There are 13 crystals that contain gold to choose from. We want one with a mean nearest-neighbour distance of 2.481 Å, give or take 0.030 Å. We calculate one candidate at a time with PET-OMat-S in UPET. Below is the known mean atomic mass for each candidate.

```
candidate,structure,mean atomic mass (u)
Sr2AgAuBi2,P-6m2,150
CuAuI2,R3m,129
Al5Cu4Au,Cm,59
InAu6Sb,Pmm2,177
AuIrS2,R-3m,113
Cu7Ag4AuSn4,P-43m,97
CsKAu2,P4/mmm,141
Mg2AuGe,F-43m,80
Nb3Au,Pm-3n,119
InAuP2,P-4m2,93
V2CuAuSe4,P-6m2,85
In6AgAu,R-3m,124
AuHg2,P4/mmm,199
```

Among crystals that contain gold, a higher mean atomic mass mostly goes with a larger mean nearest-neighbour distance. This is known from earlier results. It guided my choice.

The first candidate is Cu7Ag4AuSn4. Its mean nearest-neighbour distance comes out as 2.752 Å.

That value is too high. We move to a lower mean atomic mass and take Al5Cu4Au, whose mean atomic mass is 59 u. The result is 2.484 Å.

This result is within the tolerance, so the search is over. This is the crystal we wanted.